The work function of films that contain nickel and the search for a target value

This part of the report searches 11 films that contain nickel for one with a work function of 4.592 eV, within 0.070 eV, and the work function of each candidate is calculated in turn with r2SCAN in the unnamed code. Earlier calculations provide the mean nearest-neighbour distance of all the candidates, and these values are collected in the following table.

```
candidate        crystal structure                     film  mean nearest-neighbour distance (Å)
TlNi2S2(101)                I4/mmm                   10.7 Å                                 2.33
Zr2Ni(101)                  I4/mcm                    4.0 Å                                 2.49
La2InNi2(100)               P4/mbm                   15.0 Å                                 2.70
CoNiSi2(100)                  P2_1                   13.2 Å                                 2.26
Fe6Co5Ni(010)                 Cmmm                    5.9 Å                                 2.42
Nb2Al3Ni(10-10)           P6_3/mmc                    4.4 Å                                 2.51
AlNi(11-20)                   R-3m                    5.5 Å                                 2.41
Co3Ni2Pt(001)             I4_1/amd                    5.3 Å                                 2.54
NbNi4P2(001)              P4_2/mnm                    7.0 Å                                 2.25
Th3HfNi4(100)                    –  14 Å, Hf at the surface                                 2.69
Ni3Sn2(001)                   Pnma                    4.1 Å                                 2.46
```

Previous results for films that contain nickel reveal a tendency for a larger mean nearest-neighbour distance to accompany a smaller work function, and the candidates were chosen with this in mind. The first candidate is Th3HfNi4(100), whose work function comes out as 3.241 eV. Because the last result is too low, Fe6Co5Ni(010) was taken next, as its mean nearest-neighbour distance of 2.42 Å is smaller, and the calculation gives 4.898 eV. A linear estimate from the last two results places the target near a mean nearest-neighbour distance of 2.47 Å. Among the candidates left, Ni3Sn2(001) is closest at 2.46 Å, and its result is 4.596 eV. Finally, Ni3Sn2(001) gives 4.596 eV, meeting the target of 4.592 eV after three runs.